### Adjusting the volume per atom of Pb4TeSeS2 (R3m) by varying the biaxial strain in the (0001) plane

Here the aim is to adjust the biaxial strain in the (0001) plane until the volume per atom of Pb4TeSeS2 (R3m) comes within 0.050 Å³ of 29.175 Å³. Each run is a calculation with PBE in VASP. Only the settings -3, -2, -1 and 0 % are available for the calculations.

At 0 %, the calculated value is 29.752 Å³. Our result is too high, and we use what is known to decide the next step. As stretching a crystal usually gives it more volume, the appropriate setting is −2 %. With it we obtain 29.154 Å³. With this result the target is met within the tolerance. In total the search required two runs.